# Matching a target longitudinal speed of sound within a set of crystals of two elements

Here we search for a longitudinal speed of sound of 5.36 km/s, within 0.10 km/s, among 15 crystals of two elements. Candidates are calculated one at a time with r2SCAN in VASP. Each candidate comes with a known mean atomic mass, shown in this table.

| candidate | mean atomic mass (u) |
|---|---|
| CdPd (P4/mmm) | 109.4 |
| SiGe (P-3m1) | 50.4 |
| Pd3Ir (Cu3Au type) | 127.9 |
| MoP (NiAs type) | 63.5 |
| PtS (rock salt) | 113.6 |
| CdSe (wurtzite) | 95.7 |
| SnS (rock salt) | 75.4 |
| TiIn (P4/mmm) | 81.3 |
| Al2Ru (Fddd) | 51.7 |
| V2Sn (I4/mmm) | 73.5 |
| Nb3Si (Pm-3n) | 76.7 |
| AlSb (zinc blende) | 74.4 |
| YMg (CsCl type) | 56.6 |
| CdP4 (P2_1/c) | 47.3 |
| MnAl2 (fluorite) | 36.3 |

Earlier results for crystals of two elements show that those with a higher mean atomic mass mostly have a lower longitudinal speed of sound. We use this to guide the choice. We start with SnS. Its longitudinal speed of sound is 4.51 km/s. Too low. Next is YMg, whose mean atomic mass is lower, at 56.6 u. Its result is 4.88 km/s. That is too low, so the next candidate should have a lower mean atomic mass: CdP4, with 47.3 u. It gives 5.35 km/s. This lies within the tolerance of the target, so we have found our crystal.